At which pressure does the maximum atomic spin moment of CrB2 (P6/mmm) come to 0.19 μB, within 0.01 μB? Calculations with AM05 in VASP 6.6.1 are used to answer this. Calculations are available only at the following settings: 0, 4, 8 and 16 GPa.

At 0 GPa, the first run yields 0.23 μB. The search proceeds to 8 GPa and obtains 0.15 μB. This follows from the first run, made at the edge of the range, having returned too high a value, which left only one side to explore. Drawing a straight line through the last two results gives about 4.0 GPa for the target. The run is made at 4 GPa, the nearest available setting, and yields 0.19 μB. This value is acceptable, being within the tolerance, and the search concludes with three runs in all.